### Adjusting the biaxial strain in the (100) plane to reach a set density in NiP2 (C2/c)

At which biaxial strain in the (100) plane does the density of NiP2 (C2/c) come to 4.657 g/cm³, within 0.008 g/cm³? This was determined from PBEsol calculations performed in VASP. Runs are available at -1.6, -0.8, 0, +0.8 and +1.6 % and at no other settings.

At +1.6 %, the initial run gave a value of 4.619 g/cm³. The current result was too low, and given that stretching a crystal usually lowers its density, the appropriate next setting was +0.8 %. This run returned 4.660 g/cm³. With this value inside the tolerance, the search was concluded.